The maximum zone-centre phonon frequency without LO shift of Si2GeN4 (Imma) as a function of biaxial strain in the (001) plane

At what biaxial strain in the (001) plane does Si2GeN4 (Imma) attain a maximum zone-centre phonon frequency without LO shift of 721.6 cm⁻¹, to within 2.0 cm⁻¹? Calculations with GFN1-xTB in tblite are used to answer this. Within this study, a crystal can be evaluated at -0.8, 0, +0.8 and +1.6 % only.

The first run, at 0 %, gives 739.8 cm⁻¹. The result lies above the target. To establish which way to proceed, the calculation is repeated at −0.8 %, with the result 750.8 cm⁻¹.

Drawing a straight line through the two most recent points, one expects the target at roughly +1.32 %. The run at +1.6 %, the nearest available setting, gives 720.4 cm⁻¹. With this result inside the tolerance, the search is complete after three runs.